The strain along [0001] under uniaxial stress is varied until the uniaxial stress of LuAuGe (P6_3mc) comes to 0.5 GPa, within 0.1 GPa. The runs use PBE in VASP 6.6.1. The search is limited to the settings -1, -0.5, +0.5 and +1 %, since runs are possible there and nowhere else.

The first run, at −1 %, gives −1.1 GPa. So far the result is too low. It is known that more stretching needs more tensile stress. This points to +0.5 % as the next setting, which gives 0.5 GPa. This result is close enough to the target, so no further run is needed.